Among 14 point defects in crystals that contain sulfur, which one reaches a change in volume per atom of 0.722 %, within 0.100 %? Candidates are calculated one by one with PET-OMat-S+D3(BJ) in UPET 0.3.1. The table below lists the distance to the site's neighbours of each candidate, as known from earlier calculations.

```json
[
  {"candidate": "Ga8Se7S", "crystal structure": "Cm", "defect": "Ge-doped, cell of 32 atoms", "mean distance to neighbours (Å)": 2.439},
  {"candidate": "AlInS3", "crystal structure": "R3c", "defect": "Sb-doped, cell of 30 atoms", "mean distance to neighbours (Å)": 2.761},
  {"candidate": "MgZnCdS3", "crystal structure": "P3m1", "defect": "Te-doped, cell of 24 atoms", "mean distance to neighbours (Å)": 2.774},
  {"candidate": "Hf5Se2S8", "crystal structure": "P-3m1", "defect": "I-doped, cell of 45 atoms", "mean distance to neighbours (Å)": 2.943},
  {"candidate": "WMo3Se3S5", "crystal structure": "Pm", "defect": "Cl-doped, cell of 24 atoms", "mean distance to neighbours (Å)": 2.481},
  {"candidate": "PtSnSe2S2", "crystal structure": "P3m1", "defect": "Al-doped, cell of 24 atoms", "mean distance to neighbours (Å)": 2.517},
  {"candidate": "Zn6SeS5", "crystal structure": "P3m1", "defect": "Cd-doped, cell of 36 atoms", "mean distance to neighbours (Å)": 2.531},
  {"candidate": "Ga2SeS", "crystal structure": "P-6m2", "defect": "Zn-doped, cell of 32 atoms", "mean distance to neighbours (Å)": 2.434},
  {"candidate": "CaLa2S4", "crystal structure": "I-42d", "defect": "I-doped, cell of 28 atoms", "mean distance to neighbours (Å)": 3.214},
  {"candidate": "MoSeS", "crystal structure": "P-6m2", "defect": "Ta-doped, cell of 24 atoms", "mean distance to neighbours (Å)": 2.442},
  {"candidate": "HgS", "crystal structure": "P3_221", "defect": "Cl-doped, cell of 24 atoms", "mean distance to neighbours (Å)": 2.638},
  {"candidate": "Al2CS", "crystal structure": "P3m1", "defect": "Ga-doped, cell of 36 atoms", "mean distance to neighbours (Å)": 1.933},
  {"candidate": "In2SeS", "crystal structure": "P-6m2", "defect": "Cl-doped, cell of 32 atoms", "mean distance to neighbours (Å)": 2.711},
  {"candidate": "Ga2S3", "crystal structure": "P6_1", "defect": "As-doped, cell of 30 atoms", "mean distance to neighbours (Å)": 2.435}
]
```

The choice is guided by a trend seen in earlier results for point defects in crystals that contain sulfur: a larger distance to the site's neighbours mostly goes with a larger change in volume per atom.

I began with Zn-doped Ga2SeS and got a change in volume per atom of −0.610 %. To bring the value up, Cl-doped In2SeS is next, as its distance to the site's neighbours is larger (2.711 Å). The result is 0.018 %. Drawing a straight line through the last two points, the target sits near a distance to the site's neighbours of 3.022 Å. The closest remaining candidate is I-doped Hf5Se2S8 at 2.943 Å, which gives 0.707 %. This crystal matches 0.722 % within tolerance, which ends the search.